I looked for the share of Hf replaced by Ge at which the density of Hf3N4 (I-43d) comes to 6.4 g/cm³, within 0.3 g/cm³, using PBEsol in SIESTA 5.4.2. The setup allows runs at 0, 33.3, 66.7, 83.3 and 100 % and at no other settings.

Run one, at 66.7 %: 7.8 g/cm³. Since the result is too high and a single run shows no direction, I ran 33.3 % next. It gives 9.2 g/cm³. The last step increased the distance to the target. At 83.3 %, on the other side, the result is 6.4 g/cm³. This lies within the tolerance of the target, which ends the search.